# Locating a crystal of required volume per atom among crystals of space group P-6m2

The task is to find, among 9 crystals of space group P-6m2, one with a volume per atom of 18.6 Å³ ± 0.5 Å³. The candidates are calculated one after another with optB88-vdW in CP2K.

The following table gives the known mean atomic mass of every candidate.

| candidate | mean atomic mass (u) |
|---|---|
| Y4SbAsS3 | 72.1 |
| Zn3TlAs2P | 83.0 |
| ZnCd5O6 | 60.3 |
| TiTeSe | 84.8 |
| TaMoTe2Se2 | 115.0 |
| TaWSe2S2 | 97.8 |
| ZnPbSe2 | 107.6 |
| Zn3Ag | 76.0 |
| TiMo3Te8 | 113.0 |

For crystals of space group P-6m2, earlier results indicate that a higher mean atomic mass mostly goes with a larger volume per atom. The search uses this relation.

For ZnPbSe2, chosen first, the result is 32.3 Å³. Since the value exceeds the target, we turn to a crystal with a lower mean atomic mass, ZnCd5O6 (60.3 u). Its result is 15.4 Å³. A straight line through the last two results puts the target at a mean atomic mass of about 69.3 u. Of the remaining candidates, Y4SbAsS3 comes nearest (72.1 u) and gives 26.3 Å³. In all, three runs were made, with 18.6 Å³ as the aim. The results and the guiding rule narrow the mean atomic mass of the wanted crystal to the range from 60.3 u to 72.1 u. No candidate still untried lies in this range, so the search closes without a match. The best result was ZnCd5O6's, at 15.4 Å³.